PET-MAD-S 1.6 calculations in UPET are used to find at which share of C replaced by Si the mean nearest-neighbour distance of Nb2CN (Amm2) equals 2.253 Å, within 0.007 Å. Calculations can be carried out only at the following settings: 0, 33.3, 66.7 and 100 %.

The first run, at 66.7 %, gives 2.297 Å. Since the value is too high and a single run gives no direction, a second run follows at 33.3 %, giving 2.275 Å. A run further on, at 0 %, follows because the last step went the right way but stopped short. It gives 2.240 Å. The search ends without a match. Settings 0 % and 33.3 % are neighbours, and their results bracket the target of 2.253 Å, yet both fall outside the tolerance. Of the two, 0 % comes closest at 2.240 Å. Linear interpolation places the target at about 12 %.